**Finding the pressure that gives BaTiO3 (cubic perovskite) a target density**

Using PBE in Quantum ESPRESSO 7.5, the pressure was adjusted from run to run to bring the density of BaTiO3 (cubic perovskite) to 6.18 g/cm³, within 0.01 g/cm³. The available settings are limited to 0, 2, 4 and 6 GPa.

The first run, at 2 GPa, gives 6.05 g/cm³. The current value is too low, and pressure raises the density. The search therefore continued with 4 GPa, which produced 6.12 g/cm³. The last two runs, joined by a straight line, point to about 5.7 GPa. Taking the nearest available setting, 6 GPa, gives 6.18 g/cm³. The value is accepted, being within the tolerance, and the search ends.